# Tuning the distance to the site's neighbours of RuSi (P2_13) by share of Ru replaced by Fe

At what share of Ru replaced by Fe does RuSi (P2_13) have a distance to the site's neighbours of 2.7018 Å, to within 0.0020 Å? I find out with calculations in MACE 0.3.16, using MACE-MPA-0. Only the settings 0, 3.12, 6.25 and 12.5 % are open to calculation.

The run at 12.5 % comes first and gives 2.6597 Å. The first run used a setting at one end of the available range, and its result was too low. Only the settings on one side of it are left, so I run 3.12 % next. It gives 2.6637 Å.

The direction was right but the step too short. At 0 %, further on, the result is 2.7008 Å. The result falls inside the tolerance, and I stop the search at this point.